## A crystal of required band gap, sought among crystals that contain silicon

Which of 10 crystals that contain silicon has a band gap of 6.09 eV, within 0.10 eV? The band gap is calculated for one candidate at a time with HSE03 in the unnamed plane-wave code. The geometries were taken from an earlier relaxation with PBEsol.

For all candidates the mean atomic mass is available in advance:

| candidate | structure | mean atomic mass (u) |
|---|---|---|
| HfSiC2 | P6_3mc | 57.6 |
| ZrSiGe2O8 | Cmm2 | 32.7 |
| SiGe2SnO8 | P-1 | 35.0 |
| Ru2SiGe | P2_1 | 75.7 |
| MoSiSn | P3_212 | 80.9 |
| Sc2Si2O7 | C2/m | 23.5 |
| MnSiN2 | Pna2_1 | 27.8 |
| SiGe | zinc blende | 50.4 |
| Zn4SiGeO8 | I-4 | 35.0 |
| Si3Ge2Sn | Cm | 58.0 |

Within crystals that contain silicon, earlier work shows that a smaller band gap is mostly found together with a higher mean atomic mass, and candidates are chosen accordingly.

1. For SiGe, the first candidate, the band gap comes out at 0.96 eV.
2. The result falls short of the target. The next candidate is therefore Sc2Si2O7, whose mean atomic mass is lower at 23.5 u, and it yields 6.15 eV.

The result falls within the tolerance of the target, so this is the crystal being sought.